Suppose we need the strain normal to the plane of AlGaB2N4 (P3m1) to be 0.42 %, to within 0.04 %. At which biaxial strain in the (0001) plane does that happen? Calculations with PBEsol in VASP 6.6.1 can tell us. Keep in mind that runs can only be done at the following settings: -1.5, -0.75, +0.75 and +1.5 %.

Starting at +0.75 %, the result is −0.21 %.

So far the value is too low. Since a crystal that is stretched in a plane usually gets thinner across it, the next setting should lie on the side this points to, so we try −0.75 %. It gives 0.21 %.

From the last two runs, a linear estimate puts the target at roughly −1.50 %. We take −1.5 %, the nearest available setting, and obtain 0.43 %.

Since this lies within the tolerance, no further runs are needed.